# Search among crystals of space group Pn-3m that contain oxygen for a crystal with the wanted effective electron mass

Aim: find among 8 crystals of space group Pn-3m that contain oxygen one whose effective electron mass is 0.380 mₑ, within 0.008 mₑ. Candidates are run one by one with PBEsol in VASP.

For each candidate, the band gap from previous calculations is listed below.

| candidate | band gap (eV) |
|---|---|
| Rb3LiO2 | 1.065 |
| Li2O | 2.676 |
| Na2O | 0.637 |
| KNa3O2 | 1.514 |
| Na3LiO2 | 2.380 |
| NaLi3O2 | 3.819 |
| Cs3RbO2 | 1.599 |
| K3LiO2 | 1.611 |

For crystals of space group Pn-3m that contain oxygen, earlier data show a larger effective electron mass mostly accompanying a larger band gap. That trend informs which candidate comes next.

1. Starting with Li2O: 0.532 mₑ.
2. That is too high, so a crystal with a smaller band gap is next: Rb3LiO2, whose band gap is 1.065 eV. It gives 0.380 mₑ.

This crystal is the one sought, and the search ends.